Matching a target volume per atom within a set of crystals of four elements

Our target is a volume per atom of 13.29 Å³, within 0.70 Å³, among 13 crystals of four elements. Candidates are calculated one at a time with MACE-MPA-0 in MACE.

The mean atomic mass is already known for every candidate and is listed below.

```
candidate            mean atomic mass (u)
LaEuAl6Ru4 (P6/mmm)                 71.42
Al4SbAs2P (R3m)                     51.31
Pr2TiAlO6 (R-3)                     45.27
Al2CoNiRu (I4mm)                    54.53
GaInAsN (R3m)                       68.37
Cu2Au3Pd2Si3 (P2/m)                101.51
Cs2AuAsI6 (P4/mmm)                 129.91
TiAlRhIr (P4mm)                     92.49
CuAg2AsS4 (I-4)                     60.31
InAgHg2Se4 (Cm)                    117.47
HfTiGe2O8 (Immm)                    41.63
MgZr2As3Cl (P4/mmm)                 66.71
Mg2SiSn2O8 (C2/m)                   34.01
```

For crystals of four elements, earlier results indicate that the volume per atom is mostly larger where the mean atomic mass is higher. We rely on this when choosing candidates. For TiAlRhIr, the first candidate, we obtain 14.29 Å³. Being above the target, this calls for a candidate with a lower mean atomic mass. LaEuAl6Ru4, at 71.42 u, gives 17.97 Å³. The rule of thumb fails for LaEuAl6Ru4, whose result moved away from the target. The mean atomic mass is clearly not all that counts, but we keep going. Since the value is too high, the next candidate should have a lower mean atomic mass. We chose Al2CoNiRu, with 54.53 u, and found 12.80 Å³. This is close enough to 13.29 Å³ to satisfy the tolerance, and we take this crystal as the result.